Selection of a crystal with a chosen formation energy from crystals that contain magnesium

The goal is a crystal with a formation energy of -1.212 eV/atom, within 0.100 eV/atom, from among 12 crystals that contain magnesium. Each candidate is computed separately using PBE in VASP 6.6.1. The mean nearest-neighbour distance of each candidate is known from earlier calculations and is listed below.

```json
[
  {"candidate": "MgSiN2", "structure": "R3m", "mean nearest-neighbour distance (Å)": 1.7937},
  {"candidate": "Mg6Sb3As", "structure": "Cm", "mean nearest-neighbour distance (Å)": 2.8009},
  {"candidate": "MgZnCd2Te4", "structure": "I-4", "mean nearest-neighbour distance (Å)": 2.7479},
  {"candidate": "MgZn5S6", "structure": "Cm", "mean nearest-neighbour distance (Å)": 2.3641},
  {"candidate": "MgZnNiAu", "structure": "P4/mmm", "mean nearest-neighbour distance (Å)": 2.6440},
  {"candidate": "MgCdSn4O6", "structure": "P3m1", "mean nearest-neighbour distance (Å)": 2.1843},
  {"candidate": "MgNiBi", "structure": "half-Heusler", "mean nearest-neighbour distance (Å)": 2.7174},
  {"candidate": "Mg2SiO4", "structure": "spinel", "mean nearest-neighbour distance (Å)": 1.7963},
  {"candidate": "MgSc2SiO6", "structure": "P-6m2", "mean nearest-neighbour distance (Å)": 1.8897},
  {"candidate": "MgRuO3", "structure": "C2/c", "mean nearest-neighbour distance (Å)": 1.9632},
  {"candidate": "Mg3As2", "structure": "Ia-3", "mean nearest-neighbour distance (Å)": 2.6332},
  {"candidate": "Mg3Cu4O7", "structure": "R3m", "mean nearest-neighbour distance (Å)": 1.9674}
]
```

The choice is guided by earlier results for crystals that contain magnesium. In these, a larger mean nearest-neighbour distance mostly accompanies a higher formation energy. The calculation for MgZnNiAu, the first candidate, yields -0.288 eV/atom. Since the value is too high, the search moves to a smaller mean nearest-neighbour distance. MgZn5S6, with 2.3641 Å, gives -0.900 eV/atom. Joining the last two results by a straight line gives a mean nearest-neighbour distance of about 2.2214 Å for the target. MgCdSn4O6, whose mean nearest-neighbour distance is 2.1843 Å, is the nearest remaining choice and gives -1.169 eV/atom. The search is complete. This crystal is the one that was looked for.